# Which of the crystals of space group Cmmm has the wanted formation energy

I looked for a formation energy of -1.071 eV/atom, within 0.080 eV/atom, among 9 crystals of space group Cmmm. Each candidate was calculated in turn, using SevenNet-0 in SevenNet 0.13.0.

From earlier calculations, the candidates have the following mean nearest-neighbour distances.

| candidate | mean nearest-neighbour distance (Å) |
|---|---|
| SnSiO4 | 1.8582 |
| ZrNb5N6 | 2.1857 |
| GeTeO4 | 1.9947 |
| Fe2Co3Pt | 2.3857 |
| SiTeO4 | 1.8631 |
| TaSeO | 2.2069 |
| Fe2NiPt | 2.5754 |
| SnTeO4 | 2.1274 |
| La2Al3BiO9 | 2.0519 |

I chose by mean nearest-neighbour distance. In earlier results for crystals of space group Cmmm, crystals with a larger mean nearest-neighbour distance mostly have a higher formation energy. First up was Fe2Co3Pt. The result was 0.014 eV/atom. The value was too high, so the next candidate needed a smaller mean nearest-neighbour distance. SnTeO4 has 2.1274 Å. Its result was -1.265 eV/atom. Drawing a straight line through the last two points gives a mean nearest-neighbour distance of roughly 2.1666 Å. ZrNb5N6, at 2.1857 Å, is the nearest one left. It gave -1.085 eV/atom. That matches -1.071 eV/atom within the tolerance. This is the one. It took three runs.